Take SnTe (rock salt). Which share of Sn replaced by Ca gives it a band gap of 0.45 eV, to within 0.07 eV? We'll find out by running LDA in SIESTA. We can't pick any setting we like. We can run at 0, 50, 75 and 100 %, and only there.

We start at 0 %. That gives 0.00 eV. The first run used the extreme setting. Its value came out too low. That leaves one direction. We try 75 % and get 0.42 eV. That is within the tolerance. We stop here.